Using PET-OMat-S in UPET 0.3.1, we look for the biaxial strain in the (110) plane that brings the volume per atom of Zr3Au (Pm-3n) to 20.93 Å³, with a tolerance of 0.04 Å³. The available settings are limited to -3, -2, -1 and 0 %.

The first calculation is done at -3 %. It comes out at 20.44 Å³. Our current value is too low, and stretching a crystal usually gives it more volume. The search therefore moves to -2 %, which gives 20.69 Å³. A straight line through the last two runs reaches the target at about -1.0 %. The nearest setting available is -1 %, which gives 20.93 Å³. The result is close enough to the target, so we are done after three runs.